The lattice parameter c of LaYMgO4 (I4mm) is to be brought to 12.10 Å, within 0.01 Å, by adjusting the pressure. All runs use PET-MAD-S 1.6 in UPET. The runs were restricted to 0, 2, 4 and 6 GPa, and no other settings can be evaluated.

Starting at 0 GPa, the value obtained is 12.19 Å.

At this stage the result is too high. It is known that pressure usually shortens the lattice parameters. The search therefore moves to 2 GPa, where the value is 12.15 Å.

On a linear estimate from the last two runs, about 4.5 GPa is required. The run at 4 GPa, closest to this, gives 12.10 Å.

The value is sufficiently close to the target of 12.10 Å, and the search is complete after three runs.